### Search among films that contain chlorine for a wanted electron affinity

The task was to find which of 10 films that contain chlorine had an electron affinity of 2.34 eV, within 0.10 eV. The electron affinity was calculated with LDA in GPAW 26.7.0 for one candidate at a time. The geometries came from an earlier relaxation with PBE. Before the search began, we collected the band gap of each candidate from earlier calculations, as shown in the table.

| candidate | crystal structure | film | band gap (eV) |
|---|---|---|---|
| KNaCl2(11-20) | R-3m | 10.6 Å | 4.1 |
| CuCl(11-20) | wurtzite | 5.7 Å | 2.1 |
| RbLaCl4(11-20) | R-3m | 10.2 Å | 3.8 |
| Rb2TiCl6(111) | Fm-3m | 11.8 Å | 2.1 |
| BiSeCl(010) | Pnma | 4.2 Å | 2.2 |
| Rb5H4Cl(001) | I4/mmm | 12.4 Å | 2.5 |
| InAuAsCl(100) | Pmn2_1 | 8.1 Å | 0.5 |
| BaCl2(111) | fluorite | 17.1 Å | 5.0 |
| Cd2AsCl(11-20) | P3m1 | 9.0 Å | 0.6 |
| BaClF(100) | P4/nmm | 4.4 Å | 5.4 |

We used a trend seen in earlier results for films that contain chlorine: a larger band gap mostly went with a smaller electron affinity. We started with RbLaCl4(11-20), which gave 3.20 eV. Because the last result was too high, BaCl2(111), with a larger band gap of 5.0 eV, was calculated next and gave 2.32 eV. This was the crystal in question, found after two runs.